We seek, among 14 crystals that contain oxygen, a crystal whose density equals 8.590 g/cm³ to within 0.200 g/cm³. Each candidate is computed in turn with rev-vdW-DF2 in CP2K 2026.2.

Each candidate's mean atomic mass, available beforehand, is tabulated below.

\begin{tabular}{lr}
\hline
candidate & mean atomic mass (u) \\
\hline
Cd4SiGeO8 (P2/m) & 48 \\
GeO2 (rutile) & 35 \\
Ca2SiO4 (I4/mmm) & 25 \\
Hf3TiO8 (Pmmm) & 59 \\
MgTiO3 (R-3) & 24 \\
Li2CO3 (C2/c) & 12 \\
ZrHfO4 (I-42m) & 56 \\
Cd2SO (P3m1) & 68 \\
HfO2 (CdI2 type) & 70 \\
SrSnO3 (Imma) & 51 \\
SrTaO3 (cubic perovskite) & 63 \\
CaTiO3 (P4mm) & 27 \\
Zr3SnO8 (Amm2) & 43 \\
MgO (rock salt) & 20 \\
\hline
\end{tabular}

Earlier results for crystals that contain oxygen indicate that those with a higher mean atomic mass mostly have a higher density, which is used to guide the search.

1. The calculation for CaTiO3 comes first and returns 3.822 g/cm³.
2. A higher mean atomic mass is needed, and Cd2SO (68 u) is calculated next, returning 5.369 g/cm³.
3. Next is HfO2, whose mean atomic mass of 70 u is higher. Its result is 8.623 g/cm³.

Since this agrees with the target of 8.590 g/cm³, the search ends with this crystal.